The pressure at which the change in volume per atom of GaAlN2 (P-4m2) reaches -6.9 %, within 0.2 %, is sought here by calculations with PET-OMAD-S in UPET. The settings considered here are restricted to 4, 8, 12 and 16 GPa.

A first calculation at 4 GPa gives -2.0 %. The first calculation used the setting at one end of the range and gave a value above the target. The search was accordingly restricted to the remaining side, where 12 GPa yielded -5.5 %.

A straight line through the last two runs reaches the target at about 15.2 GPa. The nearest available setting, 16 GPa, gives -7.0 %. The target is thus reached within the tolerance, and the search was completed after three runs.